We want to know at which share of Zr replaced by Hf the lattice parameter a of ZrSiGe (F222) reaches 5.204 Å, within 0.003 Å. We answer this with PET-OMat-S calculations in UPET. Runs are available at 0, 25, 50, 75 and 100 % and at no other settings.

Starting at 100 %, we get a result of 5.152 Å. With the starting setting at the edge of what is available and its result below the target, the search can only proceed in one direction. It moves to 50 %, where the calculation returns 5.181 Å. From the last two results, a linear estimate places the target at roughly 10 %. The run at 0 %, the nearest available setting, yields 5.210 Å. The target lies between the results at 0 % and 50 %, so the next run is at 25 %, between them. It gives 5.194 Å. The target of 5.204 Å is bracketed by the results of the adjacent settings 0 % and 25 %, and neither result lies within the tolerance. This ends the search without a match. The best available is 0 %, with 5.210 Å, while a straight line between the two results gives about 9 % as the setting that would reach the target.